## Finding the biaxial strain in the (001) plane that gives Si2CN4 (Aea2) the desired in-plane stress

The search described below seeks the biaxial strain in the (001) plane at which Si2CN4 (Aea2) has an in-plane stress of -7.231 GPa, within 0.800 GPa, with every run done with PET-MAD-S 1.6 in UPET 0.3.1. Runs are available at -2.4, -1.2, +1.2 and +2.4 % and at no other settings, which means the setting in question can only be one of these.

The initial run is made at +2.4 % and gives 9.546 GPa.

It is known that more stretching needs more tensile stress. With the current value too high, this pointed the search toward -1.2 %, and the run there gave -4.241 GPa.

Drawing a straight line through the two most recent points puts the target at roughly -2.0 %, and the run at -2.4 %, the nearest available setting, yields -6.864 GPa.

This satisfies the tolerance, and the search is complete.